We looked for the pressure that brings the lattice parameter b of ZrWMo2Te6Se2 (Pm) to 3.4645 Å, with a tolerance of 0.0070 Å, using LDA in SIESTA. The calculations could be done at 0, 2, 4 and 8 GPa only.

The run at 8 GPa comes out at 3.3352 Å. So far the value is too low. We know that pressure usually shortens the lattice parameters, so the next step was 2 GPa, which gave 3.4498 Å.

We moved in the right direction, just not far enough. Going on to 0 GPa gives 3.4845 Å. We could not find a setting that hits 3.4645 Å within the tolerance. It sits between the results of the neighbouring settings 0 GPa and 2 GPa. Of these, 2 GPa comes closest with 3.4498 Å. Drawing a straight line between them suggests the target would be reached at about 1.2 GPa.